You vary the biaxial strain in the (100) plane for TaMo (Cmmm) until its mean nearest-neighbour distance comes to 2.7874 Å within 0.0010 Å. The calculations run in UPET with PET-OMat-S. You can run the calculation only at 0, +0.75, +1.5 and +2.25 %.

Run one uses 0 % and returns 2.7659 Å. So far the result is too low. We know that stretching a crystal usually moves its atoms apart. This tells us which side to search, and the next run uses +0.75 %, which gives 2.7726 Å.

A straight line through the two latest points meets the target at roughly +2.41 %. At +2.25 %, the nearest setting, the result is 2.7875 Å. This lies within the tolerance, so the search stops.